**Which biaxial strain in the (110) plane puts the mean nearest-neighbour distance of SiGe (zinc blende) where I want it**

Using Tersoff in LAMMPS 22 Jul 2025, I vary the biaxial strain in the (110) plane until the mean nearest-neighbour distance of SiGe (zinc blende) is 2.4008 Å to within 0.0020 Å. Runs are possible at -1.2, 0, +1.2 and +2.4 % and at no other setting.

Run 1 at +2.4 %: 2.4160 Å. So far the result is too high. I know that stretching a crystal usually moves its atoms apart, so the next setting to try was 0 %. It gave 2.3996 Å.

Good enough: the result is within tolerance, and I made two runs in total. I estimate by interpolation that exactly 2.4008 Å lies at about +0.18 %.